Among 14 crystals that contain zinc, one is wanted with an elastic constant C33 of 82.39 GPa, give or take 6.00 GPa. The elastic constant C33 comes from PET-MAD-S 1.6 calculations in UPET 0.3.1, run for one candidate at a time. From earlier calculations, the candidates have the following values of mean nearest-neighbour distance.

| candidate | structure | mean nearest-neighbour distance (Å) |
|---|---|---|
| Zn4SeS3 | P3m1 | 2.347 |
| ThZn2 | P6/mmm | 2.827 |
| ZnSiN2 | R-3m | 1.984 |
| ZnHg3Te3Se | R3m | 2.699 |
| LiZnAlF6 | P312 | 1.855 |
| Sr2ZnPt | R3m | 2.889 |
| ZnHgS2 | P3m1 | 2.392 |
| LuZnAgP2 | P3m1 | 2.550 |
| Mg3Zn3SeS5 | P3m1 | 2.391 |
| ZnCu6 | R-3m | 2.534 |
| Zn3Te2Se | I-4m2 | 2.564 |
| ZnAl4Pd | R-3m | 2.531 |
| Zn6Se5S | P3m1 | 2.422 |
| MgZn2Cd3S6 | P3m1 | 2.422 |

For crystals that contain zinc, earlier results point to a simple pattern: the mean nearest-neighbour distance and the elastic constant C33 tend to move in opposite directions. A larger mean nearest-neighbour distance mostly means a lower elastic constant C33, and the choice follows from that.

1. Starting with LuZnAgP2, the calculation gives 151.74 GPa.
2. To bring the value down, a crystal with a larger mean nearest-neighbour distance is needed. ZnHg3Te3Se, with a mean nearest-neighbour distance of 2.699 Å, gives 78.26 GPa.

So this is the crystal in question, and the search stops after two runs.